Density of BN (P6_3/mmc) as a function of biaxial strain in the (0001) plane

At which biaxial strain in the (0001) plane does the density of BN (P6_3/mmc) come to 2.21 g/cm³, within 0.01 g/cm³? Calculations with rVV10 in VASP 6.6.1 are used to answer this. No runs can be made at settings other than 0, +1.2, +2.4 and +3.6 %.

The initial run is at +3.6 %. It gives 2.10 g/cm³. So far the result is too low. It is known that stretching a crystal usually lowers its density. This points to +1.2 % as the next setting, and it gives 2.21 g/cm³. This is within the tolerance, and the search ends here.